I am looking for the biaxial strain in the (0001) plane at which the band gap of ScInO3 (R32) comes to 3.068 eV (within 0.030 eV), using PBE in ABINIT. I can only run calculations at the following settings: -4.5, -3, -1.5 and 0 %.

At 0 % I get 2.821 eV.

First run: extreme setting, value too low. Remaining settings lie on one side. Run at -1.5 % gives 2.986 eV.

The direction was right, but the step was too short. The next run, further on at -4.5 %, gives 3.205 eV.

The linear estimate from the last two runs is about -2.6 %. At -3 %, the nearest setting I can use, the result is 3.114 eV.

The search stops here without success. Between the neighbouring settings -3 % and -1.5 %, the result passes the target of 3.068 eV, but neither of them comes within the tolerance. Of the two, -3 % is closer, giving 3.114 eV. Linear interpolation between their results puts the target at about -2.5 %.